Here we have 8 crystals that contain boron. We want one whose effective hole mass is 1.275 mₑ, give or take 0.050 mₑ. The runs use PBEsol+D3 in SIESTA, one candidate at a time.

The table shows the band gap for each candidate. These values come from earlier calculations.

```
candidate         band gap (eV)
LaB2BrO4 (P-1)             3.65
SiBPN4 (R3)                3.96
MgB2I8 (P-3m1)             0.65
BaB2S4 (Cc)                2.38
La2B4BrClO8 (P1)           4.12
AlIn2BN4 (I-4)             1.57
GaAg2BTeSe3 (P1)           0.98
GaAg2BTe4 (I-4)            0.97
```

For crystals that contain boron, earlier results link band gap and effective hole mass. Where the band gap is larger, the effective hole mass is mostly larger too. This helps us pick candidates.

First we calculate La2B4BrClO8. Its effective hole mass is 1.971 mₑ. This is too high. So we pick a crystal with a smaller band gap: BaB2S4, with 2.38 eV. It gives 1.251 mₑ. With this crystal the search is complete.